## Finding the pressure that gives H5C7 (P2_1) a chosen minimum direct gap

This section looks for the pressure at which H5C7 (P2_1) has a minimum direct gap of 2.5 eV. A deviation of 0.1 eV is allowed. The calculations use r2SCAN+D3(BJ) in the unnamed plane-wave code. The calculations can only be done at 0, 1.5, 3 and 6 GPa.

A first run is made at 0 GPa. It gives 3.0 eV. A value above the target at the end of the range leaves only one direction open. The run with 3 GPa comes next and gives 2.7 eV. A straight line through the last two runs reaches the target at about 5.0 GPa. The nearest available setting is 6 GPa. It gives 2.5 eV. This result is within the tolerance of the target. The search ends here.